At which share of B replaced by Al does the mean nearest-neighbour distance of BP (zinc blende) reach 2.10 Å, within 0.01 Å? We answered this with calculations using PET-OMat-S in UPET. The available runs are restricted to 0, 25, 50, 75 and 100 %, and intermediate settings were not computed.

At 75 %, the starting point, the result is 2.17 Å. The value is above the target, but a single run gives no direction, so we tried 50 % next and obtained 2.13 Å. The last two runs, joined by a straight line, suggest roughly 31 %, and the nearest setting we could use, 25 %, yields 2.06 Å. Since the target of 2.10 Å lies between the results for 25 % and 50 %, which are neighbours among the available settings, and neither is within the tolerance, the search finds no suitable setting. The best is 50 % with 2.13 Å. A straight line through both results meets the target near 39 %.

A complete list of these runs, in the order in which they were made, is given in the table that follows.

```
share replaced (%)  mean nearest-neighbour distance (Å)
75                                                 2.17
50                                                 2.13
25                                                 2.06
```